Finding the biaxial strain in the (001) plane that gives HfSiC2 (P-4m2) the wanted volume per atom

At which biaxial strain in the (001) plane does the volume per atom of HfSiC2 (P-4m2) reach 12.97 Å³, within 0.02 Å³? I ran PET-MAD-S 1.6 calculations in UPET to find out. The runs are limited to the following settings: -2, -1, 0, +1 and +2 %.

First run at -1 %: 12.77 Å³. Stretching a crystal usually gives it more volume. Given that the value is too low, +1 % is the sensible next setting, and it gives 12.92 Å³. Drawing a straight line through the last two results puts the target near +1.7 %. I ran the nearest setting, +2 %, and got 12.98 Å³. Good enough. The search ends here, after three runs in total.